Which of the 11 crystals of space group P-43m has an elastic constant C11 of 151 GPa, to within 6 GPa? Calculations with SevenNet-l3i5 in SevenNet 0.13.0 answer this, taking one candidate at a time.

For each candidate, the mean nearest-neighbour distance is available from earlier calculations. The values are these:

| candidate | mean nearest-neighbour distance (Å) |
|---|---|
| Ga4P3N | 2.18 |
| B4P3N | 1.77 |
| AlIn3Bi4 | 2.88 |
| Al4P3N | 2.12 |
| Ti3SiC4 | 1.98 |
| In4P3N | 2.37 |
| Si7Ge | 2.38 |
| Mo3SiC4 | 1.90 |
| Y3GaN4 | 2.14 |
| Hf4H7O | 2.09 |
| CaZn3O4 | 2.05 |

For crystals of space group P-43m, earlier results indicate that the elastic constant C11 is mostly lower where the mean nearest-neighbour distance is larger. The search uses this as a guide. The first run, on Ti3SiC4, yields 196 GPa. Since the value lies above the target, Y3GaN4 is chosen for its larger mean nearest-neighbour distance of 2.14 Å. It yields 147 GPa. With this result the crystal matches the target of 151 GPa within the tolerance, and the search stops.